Goal: find the biaxial strain in the (001) plane that brings the minimum direct gap of HfS3 (P2_1/m) to 1.041 eV within 0.002 eV, using LDA calculations in GPAW 26.7.0. My runs are limited to 0, +1.5, +3 and +4.5 %.

Starting point: 0 %, with a result of 0.907 eV. I began at one end of the available settings. The value was too low, so the only settings left to try were on one side, and I continued with +1.5 %. It gave 1.023 eV. The direction was right, but the step was too short. The next run is at +3 %, with 1.035 eV. Since the change went the right way but fell short, the next setting is +4.5 %, further along. Result: 1.041 eV. The result is within tolerance of the target, so no further runs are needed. Total: four runs.